Target: a density of 6.09 g/cm³ for CuI (zinc blende), within 0.01 g/cm³. I vary the pressure and calculate with PBEsol, using VASP. The available settings are 0, 0.5, 1 and 2 GPa, and nothing in between.

Starting point 2 GPa. Result: 6.25 g/cm³. The value so far is too high. Since pressure raises the density, I moved to 1 GPa, which gave 6.14 g/cm³. Drawing a straight line through the last two results, I expect the target at about 0.55 GPa. At 0.5 GPa, the nearest setting, the result is 6.09 g/cm³. This result is within the tolerance, so no further runs are needed.